## Screening films with (100) faces for a chosen value of the ionisation energy

Which of 10 films with (100) faces has an ionisation energy of 5.67 eV, to within 0.10 eV? We calculate the ionisation energy with PBE+D3 in CP2K, one candidate at a time. Structural relaxation was carried out earlier with PBE and not repeated for these calculations. For reference, the table below lists the band gap of every candidate, taken from earlier calculations.

| candidate | crystal structure | film | band gap (eV) |
|---|---|---|---|
| SnO2(100) | I4/m | 16.2 Å | 0.6 |
| Mg3Zn2O5(100) | C2/m | 8.7 Å | 0.0 |
| Si2CN4(100) | Aea2 | 5.5 Å | 3.6 |
| MgSnO2(100) | P4/nmm | 9.3 Å | 1.1 |
| Mg5CdO6(100) | C2/m | 9.2 Å | 1.0 |
| GeO2(100) | Pbcn | 8.8 Å | 1.6 |
| Ga2In3P5(100) | I-4m2 | 6.1 Å | 0.5 |
| CsLiBr2(100) | P4/nmm | 7.8 Å | 4.0 |
| Al2Ga2InSb5(100) | Imm2 | 4.5 Å | 1.2 |
| CaH2(100) | Pnma | 5.9 Å | 3.3 |

Among films with (100) faces, a larger band gap has mostly gone together with a higher ionisation energy in earlier results, and we use this to choose.

For the first candidate, Mg5CdO6(100), the calculation gives 4.55 eV.

The value is below the target, so we turn to a crystal with a larger band gap. For Al2Ga2InSb5(100), at 1.2 eV, the result is 4.91 eV.

The result lies below the target. We therefore move to CaH2(100), with a larger band gap of 3.3 eV, and obtain 5.73 eV.

The search is therefore over: this crystal meets the requirement.